Goal: a volume per atom of 32.875 Å³ for CaTe (rock salt), within 0.050 Å³, set by strain along [001] under uniaxial stress. All runs are r2SCAN calculations in VASP 6.6.1. Only the following settings are available for runs: -2, -1, 0, +1 and +2 %.

The search begins at 0 %, with a result of 32.609 Å³. The value is too low. Since stretching a crystal usually gives it more volume, the next run uses +2 %, which gives 33.078 Å³. A linear estimate from the last two runs puts the target at about +1.1 %. The run at +1 %, the closest setting, gives 32.843 Å³. That meets the target within the tolerance. The search stops here after three runs.